## Y2Ge2O7 (Fd-3m): setting the mean nearest-neighbour distance by changing the strain along [111] under uniaxial stress

For Y2Ge2O7 (Fd-3m), the strain along [111] under uniaxial stress is changed until the mean nearest-neighbour distance is 1.9914 Å, within 0.0005 Å. All runs are done with PBE in VASP 6.6.1. Only the values -1.2, 0, +1.2 and +2.4 % can be sampled in the calculations.

The search begins at 0 %, which gives 1.9995 Å. The value is too high at this point. We moved to -1.2 %, since stretching a crystal usually moves its atoms apart. The new value is 1.9911 Å. The value is within the tolerance. No further runs are needed. The search took two runs. By interpolation, the value would be exactly 1.9914 Å at about -1.16 %.